Among 9 crystals that contain chlorine, a crystal with a band gap of 7.12 eV ± 0.20 eV is sought. Candidates are calculated one by one with rSCAN in GPAW. All structures had been relaxed with PBE before these calculations.

The mean atomic mass of each candidate is already known:

| candidate | structure | mean atomic mass (u) |
|---|---|---|
| Li4I3Cl | Pm-3m | 55.5 |
| Cs3KCl4 | Pm-3m | 72.5 |
| Cu2AgTeS3Cl | Cm | 61.8 |
| CsK3Cl4 | Pm-3m | 49.0 |
| GaAuAsCl | I2_12_12_1 | 94.3 |
| Ag3TeS3Cl | R3m | 72.9 |
| K2TeCl6 | Fm-3m | 46.5 |
| LiGaAsCl | I2_12_12_1 | 46.8 |
| LiCl | rock salt | 21.2 |

For crystals that contain chlorine, earlier results indicate that the band gap is mostly smaller when the mean atomic mass is higher. This is used to select candidates. The first candidate is Li4I3Cl. Its band gap comes out as 4.88 eV. Below target, so the next choice is K2TeCl6, with a lower mean atomic mass of 46.5 u. It yields 2.75 eV. For K2TeCl6 the value departs from the target despite its mean atomic mass. Factors other than mean atomic mass play a role, and the search goes on. Since the result falls short of the target, the search turns to LiCl, whose mean atomic mass is lower, at 21.2 u. Its result is 7.11 eV. This crystal satisfies the tolerance for the target value 7.12 eV, which ends the search after three runs.